At what biaxial strain in the (001) plane does the minimum direct gap of HfO2 (rutile) reach 3.907 eV, within 0.001 eV? We answer this with PBEsol calculations in FLEUR MaX-R8.1. All structures used here were relaxed beforehand with PBE. Runs are limited to -3, -1.5, 0, +1.5 and +3 %, and no intermediate settings are available.

We begin at 0 %, which gives 3.800 eV. The value falls short of the target. Since one run alone does not indicate the direction, we try +3 % next and obtain 3.654 eV. From the last two runs, a linear estimate puts the target at roughly -2.2 %. The run at -1.5 %, the nearest available setting, gives 3.904 eV. Moving further in the same direction, to -3 %, is the next step, since the last one was right but insufficient. It gives 3.907 eV. With this, the target of 3.907 eV is met within the tolerance, and the search stops here.